Here the task is to find, among 10 crystals of four elements, a crystal whose formation energy is -1.6745 eV/atom, with a tolerance of 0.0800 eV/atom. Each candidate is calculated separately with PBEsol, running VASP. Each candidate comes with a known mean atomic mass, given in this table.

| candidate | structure | mean atomic mass (u) |
|---|---|---|
| K2ScTlCl6 | P4/mmm | 54 |
| K2Be2BiAs | P-6m2 | 63 |
| NbMn2RuO6 | R3 | 40 |
| ZnCdBi4Se8 | C2 | 118 |
| TiSiGeO6 | P2 | 27 |
| Zn2Cd2TeS3 | Pmmm | 72 |
| LiGa2AgTe4 | I-4 | 96 |
| Cu2AuPd6Sn3 | Pmmm | 110 |
| AlGa2InSe6 | R3 | 76 |
| CsRbCa2Cl6 | P4/mmm | 51 |

Earlier results tell me that, for crystals of four elements, the formation energy mostly follows the mean atomic mass. This guides which candidate I try next.

1. The first candidate is Zn2Cd2TeS3. It gives -0.3442 eV/atom.
2. The result is too high. The next candidate should have a lower mean atomic mass, so I take TiSiGeO6, with 27 u, and obtain -2.5203 eV/atom.
3. A linear estimate from the last two runs gives a mean atomic mass of about 44 u. The closest candidate still available is NbMn2RuO6, at 40 u, and it comes out at -1.6962 eV/atom.

That meets the target -1.6745 eV/atom within the tolerance, so the search ends with this crystal.